Which of 12 crystals of four elements comes to a minimum direct gap of 2.178 eV, within 0.080 eV, was determined through successive PBE calculations in VASP, one candidate per run. Values of the mean nearest-neighbour distance from earlier calculations are available for all candidates and are given in the table.

```
candidate,mean nearest-neighbour distance (Å)
Al2Ag2TeSe3 (C2),2.52
AlGa3AsP3 (Amm2),2.39
MgSnB2O6 (R-3),1.53
YGaBN3 (P3m1),1.82
Cs4BiSbCl12 (P-3m1),2.78
Li2TaSbO6 (P4/m),2.06
ZnCd2Te2Se (P3m1),2.67
TiWBi2O8 (C2),1.95
Cs2CuAsBr6 (Fm-3m),2.92
SrTi2SnO6 (P4mm),1.99
Al4GaInN6 (P3m1),1.93
AlIn2As2P (Cm),2.49
```

The choice was guided by earlier results for crystals of four elements, in which a larger mean nearest-neighbour distance usually accompanied a smaller minimum direct gap. The search begins with Al2Ag2TeSe3, which gives 1.041 eV. The value being too low, the search turns to SrTi2SnO6, which has a smaller mean nearest-neighbour distance (1.99 Å). Its calculated value is 2.253 eV. Its result meets the target of 2.178 eV within the tolerance, which identifies it as the crystal sought.